Our task is to find, among 11 crystals that contain silver, a crystal whose bulk modulus equals 107.2 GPa within 6.0 GPa. Calculations with PET-OMat-S in UPET are carried out for one candidate at a time.

We begin from the values of formation energy found in earlier calculations, which are given for each candidate in the table.

| candidate | structure | formation energy (eV/atom) |
|---|---|---|
| CsK3Ag2Bi2 | Pm | -0.32 |
| Co5Ni4Ag | P3m1 | 0.11 |
| CuAgAs2Te2 | Pmn2_1 | -0.02 |
| CdAg2SiTe4 | Ama2 | -0.10 |
| AlFeNiAg | F-43m | -0.01 |
| Li6ZnAg | R-3m | -0.14 |
| AgIrW2 | Pmm2 | 0.24 |
| TiCuAg | P3m1 | 0.09 |
| Al4AgAu2Pt | P2_1 | -0.46 |
| TiAlAgRu | I-4m2 | -0.28 |
| NiCu2Ag | P4/mmm | 0.13 |

Among crystals that contain silver, a higher formation energy has mostly gone together with a higher bulk modulus in earlier results. We use this tendency to choose among the candidates.

The first calculation, for Li6ZnAg, yields a bulk modulus of 23.9 GPa. Too low a value calls for a higher formation energy. The next candidate is TiCuAg, at 0.09 eV/atom, and it yields 104.3 GPa. The result matches the target of 107.2 GPa within the tolerance, so this is the crystal we were looking for.